Among 9 indium-doped crystals, we want one whose maximum gap near the Fermi level comes to 0.8 eV, within 0.1 eV. Calculations run one candidate at a time with PBEsol in VASP.

We already have the distance to the site's neighbours for all candidates from earlier calculations. Here they are:

| candidate | crystal structure | defect | mean distance to neighbours (Å) |
|---|---|---|---|
| GeSnO4 | Cmmm | In-doped, cell of 24 atoms | 2.11 |
| Si | diamond | In-doped, cell of 54 atoms | 2.51 |
| ZnCu2GeS4 | I-42m | In-doped, cell of 40 atoms | 2.45 |
| Mg2TiGeO6 | R3 | In-doped, cell of 40 atoms | 2.14 |
| SiPbC2 | P-4m2 | In-doped, cell of 32 atoms | 2.20 |
| SnSiO4 | Cmmm | In-doped, +1% biaxial strain in the (001) plane, cell of 24 atoms | 2.10 |
| Ga7As3P4 | R3 | In-doped, cell of 28 atoms | 2.55 |
| RbCdF3 | cubic perovskite | In-doped, cell of 35 atoms | 2.13 |
| Zn4SiSnO8 | I-4 | In-doped, cell of 28 atoms | 2.13 |

Earlier results for indium-doped crystals show that those with a larger distance to the site's neighbours mostly have a smaller maximum gap near the Fermi level, which helps choose where to look next. First up is In-doped SiPbC2, with a maximum gap near the Fermi level of 1.0 eV. The value lies above the target, and In-doped Si, whose distance to the site's neighbours of 2.51 Å is larger, is tried next. The result is 0.3 eV. That is too low, so a crystal with a smaller distance to the site's neighbours is next: In-doped ZnCu2GeS4, whose distance to the site's neighbours is 2.45 Å. It gives 0.5 eV. We are closing this search with no hit. Judging by the results so far and the rule we searched by, the distance to the site's neighbours of the wanted crystal should lie between 2.20 Å and 2.45 Å. None of the untried candidates has a distance to the site's neighbours in that interval. The closest was In-doped SiPbC2, with 1.0 eV.